**Controlling the effective hole mass of MgCl2 (rutile) by biaxial strain in the (001) plane**

The question is at which biaxial strain in the (001) plane the effective hole mass of MgCl2 (rutile) reaches 1.52 mₑ, within 0.01 mₑ. Calculations with PBE in VASP answer it. Calculations are available only at -2, -1, 0, +1 and +2 %, so the answer must be chosen from these settings.

In the first run, at 0 %, the value obtained is 1.59 mₑ. With the value above the target and no slope available from one run, a second run is made at +1 %, giving 1.64 mₑ. A linear estimate from the last two results puts the target at about -1.4 %, so the run is made at -1 %, the closest setting available, and gives 1.52 mₑ. With this result inside the tolerance, the search stops.